Search over pressure for a set lattice parameter a in Al12NiAgRh2 (I4/mmm)

For Al12NiAgRh2 (I4/mmm), the question is which pressure gives a lattice parameter a of 3.953 Å, to within 0.004 Å. It is answered with PBEsol calculations in VASP. The available settings are limited to 0, 2, 4, 6 and 8 GPa.

A first run at 0 GPa yields 3.996 Å. With the result too high and given that pressure usually shortens the lattice parameters, the search moves to 4 GPa: 3.952 Å. That is close enough to 3.953 Å, and the search finishes here.